This search covers 15 crystals of three elements. The target is a minimum direct gap of 2.94 eV, within 0.20 eV, calculated with r2SCAN in VASP 6.6.1 for one candidate at a time. From earlier calculations, the candidates have the following values of mean nearest-neighbour distance.

```
candidate,mean nearest-neighbour distance (Å)
CdTiO3 (R-3),1.9581
ZrSnS4 (P-4m2),2.5613
TaAgO3 (cubic perovskite),2.1454
Zr3Si3N8 (R3),1.8023
Al2PN (Pmn2_1),2.0159
HfSnO4 (I4_1/amd),1.9623
Al5GaAs6 (Cm),2.4563
Al2In3P5 (R3m),2.4476
Cd2HgTe3 (P3m1),2.8407
Sc5InN6 (C2/m),2.2346
KNa2Sb (Heusler),3.3504
Ba3PbO4 (Amm2),2.5184
SiGeO4 (Imm2),1.6341
LuScO3 (P3m1),2.1482
Al2Sn2O7 (C2/m),1.8086
```

Among crystals of three elements, a larger mean nearest-neighbour distance has in earlier results mostly gone with a smaller minimum direct gap. The search makes use of this.

The search begins with KNa2Sb. Its minimum direct gap is calculated as 1.41 eV. Since the result is too low, Cd2HgTe3 is chosen next for its smaller mean nearest-neighbour distance of 2.8407 Å. The result is 0.39 eV. With Cd2HgTe3, the value moved the wrong way, despite the guide. The mean nearest-neighbour distance does not account for everything, and further candidates are calculated. As the value is below the target, Al2PN is tried next, having a smaller mean nearest-neighbour distance (2.0159 Å). It yields 0.69 eV. As the value is below the target, Zr3Si3N8 is tried next, having a smaller mean nearest-neighbour distance (1.8023 Å). It yields 2.86 eV. This lies within the tolerance of the target, and the crystal is the one looked for. The search ends after four runs.